Among 9 crystals of three elements, a crystal with a density of states near the Fermi level of 0.56 states/eV per atom, within 0.01 states/eV per atom, was sought by calculating the density of states near the Fermi level of one candidate after another with rSCAN in VASP. All calculations start from geometries that had been relaxed with r2SCAN+rVV10. The table below gives the known mean atomic mass of every candidate.

```
candidate  structure  mean atomic mass (u)
SiGeC          P-3m1                    38
MoSnS4          P3m1                    57
CdGeSe          P3m1                    88
MoSnTe4         P3m1                   121
GeSnC          P-3m1                    68
ScBN2           Aem2                    21
InBN2          P-6m2                    38
PtWSe4          P2/m                   116
GePbC          P-3m1                    97
```

Among crystals of three elements, a higher mean atomic mass has in earlier results mostly gone with a higher density of states near the Fermi level, which served as a guide in choosing the next candidate. Starting with MoSnS4, the calculation gives a density of states near the Fermi level of 0.23 states/eV per atom. As the value is below the target, MoSnTe4 is chosen next for its higher mean atomic mass of 121 u, and it gives 0.56 states/eV per atom. Its result meets the target of 0.56 states/eV per atom within the tolerance, which identifies it as the crystal sought.